# Choice of biaxial strain in the (001) plane for a target density in Ga2Cd3SnO8 (Cm)

We look for the biaxial strain in the (001) plane at which Ga2Cd3SnO8 (Cm) has a density of 6.77 g/cm³, within 0.01 g/cm³. The runs use LDA in VASP. Admissible settings: -1.2, 0, +1.2 and +2.4 %. No intermediate values can be computed.

A first calculation at 0 % returns 6.88 g/cm³. The last result is too high, and stretching a crystal usually lowers its density. Accordingly, +2.4 % is tried next. It yields 6.77 g/cm³. The result lies within the tolerance, and the search stops here, after two runs.